The aim is to find the biaxial strain in the (0001) plane at which Ge11C (P3m1) has a density of 5.303 g/cm³, within 0.010 g/cm³. The density is calculated with PBEsol in GPAW. For this search, runs are limited to -0.8, 0, +0.8 and +1.6 %.

Starting point: −0.8 %, with a result of 5.373 g/cm³. +0.8 % is chosen next because the value so far is too high and stretching a crystal usually lowers its density. It gives 5.238 g/cm³. A straight line through the two latest results gives about +0.03 %. The nearest setting that can be used is 0 %. It gives 5.305 g/cm³. This is within the tolerance of the target, and the search stops after three runs.

The table below lists all runs described above in the order in which they were carried out.

| strain (%) | density (g/cm³) |
|---|---|
| −0.8 | 5.373 |
| 0.8 | 5.238 |
| 0 | 5.305 |